Out of 12 crystals of two elements, which one has a band gap of 6.80 eV within 0.20 eV? Candidates are calculated one at a time with PBEsol+D3 in PySCF 2.15.1 to answer this. The geometries used here come from an earlier relaxation with PBEsol. For all candidates the mean atomic mass is known in advance, as shown in the following table.

```
candidate     structure  mean atomic mass (u)
CdS         zinc blende                  72.2
SiO2             rutile                  20.0
GeO2             rutile                  34.9
InSb        zinc blende                 118.3
ZnSe        zinc blende                  72.2
MgF2             rutile                  20.8
SnO2             rutile                  50.2
CdTe        zinc blende                 120.0
Li2O       antifluorite                  10.0
Li2S       antifluorite                  15.3
CuCl        zinc blende                  49.5
RbCl          rock salt                  60.5
```

For crystals of two elements, earlier results show that the band gap is mostly smaller where the mean atomic mass is higher, so the search follows that trend.

Starting with CdTe, the calculation gives 0.60 eV.

The value falls short, so the next choice is MgF2, whose mean atomic mass of 20.8 u is lower. Its result is 6.70 eV.

Since this meets the target value 6.80 eV, the search is finished.